This page records a search for the pressure that brings the mean nearest-neighbour distance of La2ScAlO6 (P4/mmm) to 2.062 Å (tolerance 0.001 Å), using r2SCAN in VASP 6.6.1. The only settings available for runs are 0, 2, 4 and 8 GPa.

First run: 0 GPa, result 2.075 Å. The result so far is too high. Since pressure usually brings the atoms closer together, I moved to 4 GPa, which gives 2.062 Å. That is within the tolerance, so the search ends here.